Target: a minimum direct gap of 2.09 eV, within 0.09 eV, among 12 crystals of space group R3m. Candidates are run one by one with PBE in CP2K. The structures used here were relaxed with PBEsol in advance.

The candidates and their known mean atomic masses:

| candidate | mean atomic mass (u) |
|---|---|
| Zr2NiPtSn2 | 112.3 |
| Mg2Zn3SeS4 | 45.2 |
| Ti2NiPtSn2 | 97.8 |
| Hf2NiPtSn2 | 141.4 |
| AlB4N5 | 14.0 |
| BaSrZr2O6 | 50.3 |
| SrTiO3 | 36.7 |
| Al4InP5 | 37.8 |
| Y2ScInN4 | 49.2 |
| Y2Sc2InN5 | 45.3 |
| Ga5AsP4 | 54.7 |
| Ga2In3P5 | 63.9 |

Earlier results show a pattern for crystals of space group R3m. Those with a higher mean atomic mass mostly have a smaller minimum direct gap, which guides the next pick.

The search starts with Hf2NiPtSn2, which gives 1.16 eV. Too low. Next comes Zr2NiPtSn2, with a lower mean atomic mass of 112.3 u, giving 1.07 eV. For Zr2NiPtSn2, the result moved away from the target. Mean atomic mass does not tell the whole story, so the search continues. To bring the value up, Ga5AsP4 follows, whose mean atomic mass of 54.7 u is lower. Result: 1.33 eV. Too low, so next is SrTiO3, with its lower mean atomic mass (36.7 u). It comes out at 2.33 eV. On a straight line through the last two points, the target lies near a mean atomic mass of 41.0 u. Al4InP5 (37.8 u) is nearest and yields 2.04 eV. With this result the search is complete: this crystal meets 2.09 eV.